**Finding the biaxial strain in the (0001) plane that gives Ti2TaWN4 (P3m1) the wanted density**

Let's find which biaxial strain in the (0001) plane brings the density of Ti2TaWN4 (P3m1) to 10.530 g/cm³, within 0.050 g/cm³. The calculations use PBEsol in VASP. The set of possible runs is limited to -3, -1.5, 0, +1.5 and +3 %.

Starting at 0 %, the result is 10.775 g/cm³. The current value is too high. It is known that stretching a crystal usually lowers its density. Following that, the next setting is +1.5 %, with a result of 10.512 g/cm³.

That meets the target of 10.530 g/cm³ within the tolerance. The search took two runs in total. For exactly 10.530 g/cm³, interpolation between the runs gives a setting of about +1.40 %.